### Matching a prescribed maximum atomic spin moment within a set of crystals that contain mercury

Which of 9 crystals that contain mercury has a maximum atomic spin moment of 3.743 μB, within 0.200 μB? We calculate maximum atomic spin moment for one candidate at a time, at the PBE level with VASP 6.6.1.

For each candidate, the volume per atom from earlier calculations is shown below.

\begin{tabular}{lrr}
\hline
candidate & structure & volume per atom (Å³) \\
\hline
GdMgHgPt & F-43m & 21.42 \\
MnHg5Te4Se2 & Cm & 33.64 \\
EuLuCdHg & I-4m2 & 26.98 \\
ZnFe6HgC2 & Fm-3m & 11.25 \\
Mn2Hg2N & Cmmm & 18.01 \\
MnHg & CsCl type & 18.12 \\
Mn4HgO8 & C2/m & 18.60 \\
Mn2HgSe2S & Imm2 & 26.12 \\
Mn2HgTe3 & Imm2 & 33.46 \\
\hline
\end{tabular}

Guided by earlier results for crystals that contain mercury, in which a larger volume per atom mostly accompanies a larger maximum atomic spin moment, the search picks candidates accordingly.

1. The calculation for EuLuCdHg comes first and returns 6.552 μB.
2. A smaller volume per atom is needed, and ZnFe6HgC2 (11.25 Å³) is calculated next, returning 1.489 μB.
3. Next comes MnHg, whose volume per atom of 18.12 Å³ is closest to the linear estimate of 18.25 Å³. Its result is 3.816 μB.

The result matches the target of 3.743 μB, so this crystal is the one sought.